We want to know at what share of In replaced by Al the volume per atom of GaIn4Sb3As2 (Cm) comes to 28.791 Å³, give or take 0.200 Å³. To find out, we run r2SCAN in VASP. Calculations are limited to this set: 0, 37.5, 50, 87.5 and 100 %.

Our starting point is 0 %, with a result of 31.338 Å³. The first run used the setting at one end of the range, and its result was already too high. That leaves only the settings on one side, so the next run uses 50 %, which gives 28.782 Å³. This is within the tolerance of the target, so the search stops here. For the record, interpolation between runs gives about 49.8 % for exactly 28.791 Å³.